The search covers 14 crystals that contain calcium. The target is a band gap on the k-point mesh of 0.42 eV with a tolerance of 0.10 eV, and each candidate is calculated singly with PBE+U in VASP 6.6.1. Gaps under 0.1 eV are given as zero. For each candidate, earlier calculations provide the formation energy. They are summarised below.

```
candidate    structure  formation energy (eV/atom)
Ca3NiRu2O9        Cmcm                       −2.17
CaFe2F8           I422                       −2.92
Sr2CaMn3O6        Fmmm                       −2.31
Ca7CoPb2O12         C2                       −2.52
CaMn2F10            C2                       −2.88
CaFe2Si4O12         C2                       −2.88
Ca2V2O6F            P1                       −2.99
Ca4V2O9         P6_3/m                       −3.02
Ca5Cr5O14        P-3m1                       −2.61
CaEu2Al3Ge3   P6_3/mmc                       −0.49
Ca3LuNiO6         R-3c                       −2.94
CaV2GeO6            Cc                       −2.57
CaLiFeF6         P-31c                       −3.34
Ca5HfMn4O15       R-3m                       −2.71
```

Earlier results for crystals that contain calcium show that the formation energy and the band gap on the k-point mesh mostly move in opposite directions. This trend guides the choice of candidates.

Ca2V2O6F is calculated first. The result is 1.42 eV.

The target lies below this value. The next crystal should have a higher formation energy, and Ca7CoPb2O12, at −2.52 eV/atom, is chosen. Its result is 1.38 eV.

This result is too high. A crystal with a higher formation energy is taken next. This is Ca3NiRu2O9, with a formation energy of −2.17 eV/atom, and it gives 0.43 eV.

This is the crystal that was looked for. No further candidate needs to be examined.